Target: a mean nearest-neighbour distance of 2.9378 Å for Bi2Sb2Te3Se3 (Pm), within 0.0006 Å. Parameter: shear strain between [100] and [010]. Method: PBE+D3(BJ) in VASP. Settings other than 0, +1.5, +3 and +4.5 % cannot be run.

The search starts at 0 %, with a result of 2.9460 Å.

The first run used a setting at one end of the range, and its result was too high. Only settings on one side of it remain, so +3 % is run next. It gives 2.9381 Å. The deviation from the target is within the tolerance, which ends the search.